**Strain along [110] under uniaxial stress needed for a chosen phonon-limited electron mobility at 300 K along the stress in ZnO (zinc blende)**

At which strain along [110] under uniaxial stress does the phonon-limited electron mobility at 300 K along the stress of ZnO (zinc blende) reach 322 cm²/(V s), within 1 cm²/(V s)? Calculations with PBEsol in Quantum ESPRESSO are used to find out. The mobility also draws on other calculations: HSE06 bands from VASP, and GGA electron–phonon couplings from Quantum ESPRESSO. The available settings are limited to -1.2, 0, +1.2 and +2.4 %.

The search opens with a run at 0 %. The result is 310 cm²/(V s). Since the result is below the target and one run cannot show the way, the next run is at +2.4 %. It comes out at 327 cm²/(V s). A linear estimate from the last two runs points to about +1.7 %. The closest setting we can use is +1.2 %, and it gives 322 cm²/(V s). That falls within tolerance, which finishes the search in three runs.

For reference, the runs described so far are collected below in the order in which they were made.

```
strain (%)  phonon-limited electron mobility at 300 K along the stress (cm²/(V s))
0                                                                              310
2.4                                                                            327
1.2                                                                            322
```